Calculations with GPAW 26.7.0 at the PBE level are employed to determine the biaxial strain in the (0001) plane at which the density of AlBiO3 (R3m) equals 8.482 g/cm³ within 0.030 g/cm³. In practice this question can only be addressed at -3, -2, -1 and 0 %, since these are the only settings at which runs are possible.

The opening run is made at 0 % and returns 8.104 g/cm³. The result so far was too low, and since stretching a crystal usually lowers its density, the next run used -1 %, which gave 8.249 g/cm³.

Drawing a straight line through the last two points suggests roughly -2.6 %, so the run is made at the nearest setting, -3 %, which yields 8.543 g/cm³. The target lies between the results at -3 % and -1 %, so the next run is made at -2 %, in between, and gives 8.395 g/cm³. The search thus closed without success. Between the adjacent settings -3 % and -2 % the result passes through the target of 8.482 g/cm³, yet neither of them lies within the tolerance. The nearer is -3 %, which gives 8.543 g/cm³, and linear interpolation between the two results points to a setting of about -2.6 %.